### Finding a target shear modulus among crystals that contain bismuth

Sought here is a crystal among 13 crystals that contain bismuth with a shear modulus of 34.55 GPa, within 3.00 GPa. Values come from PBE in the unnamed code, one candidate at a time. From earlier calculations, each candidate has a known formation energy:

```
candidate            formation energy (eV/atom)
Ga4Bi3Sb (I4mm)                            0.04
In2Ni3Bi2 (C2/m)                          -0.03
ScAlBi2O6 (P-6m2)                         -2.08
Y4Bi3Sb (Pm-3m)                           -0.98
Sr4Sn2BiSbP4 (I4mm)                       -0.72
La2FeBiO6 (R-3)                           -2.22
Li4Mg3Bi (Im-3m)                          -0.20
Al6BiSb5 (P-4m2)                          -0.13
LiGe2BiO6 (P4/mmm)                        -1.39
HfPdBi (I4mm)                             -0.33
CaLaBi2O6 (Fm-3m)                         -1.59
NaBiTe2 (R-3m)                            -0.55
La2Al3BiO9 (P-3m1)                        -2.84
```

Among crystals that contain bismuth, earlier results show that a higher formation energy mostly goes with a lower shear modulus, and the choice follows this.

A first calculation, for La2Al3BiO9, returns 120.31 GPa. With the value too high, Li4Mg3Bi is tried next for its higher formation energy of -0.20 eV/atom. Result: 18.86 GPa. From the last two results, a straight line points to a formation energy near -0.61 eV/atom. Running NaBiTe2, at -0.55 eV/atom, gives 15.37 GPa. The result for NaBiTe2 moved away from the target, against the rule of thumb, so formation energy is not all that counts. The search goes on. With the value too low, Y4Bi3Sb is tried next for its lower formation energy of -0.98 eV/atom. Result: 32.70 GPa. With a result matching 34.55 GPa, this crystal is the one looked for. It took four runs.